### Using share of N replaced by C to adjust the density of Hf3Nb5N8 (Amm2)

Our task is to find the share of N replaced by C that brings the density of Hf3Nb5N8 (Amm2) to 9.726 g/cm³, within 0.030 g/cm³. Each trial is a calculation with PBE, run in VASP. Not every setting can be computed. The runs are limited to 0, 25, 62.5, 87.5 and 100 %.

At 62.5 %, the starting point, the value comes out as 9.955 g/cm³. Too high. Since one run gives no direction, the next run is at 0 %, and it yields 10.326 g/cm³. We moved in the wrong direction. So the next run goes to the other side, to 87.5 %, which gives 9.798 g/cm³. A straight line through the last two runs reaches the target at about 99 %. The nearest available setting is 100 %, which gives 9.722 g/cm³. That is close enough to 9.726 g/cm³, and we can stop here.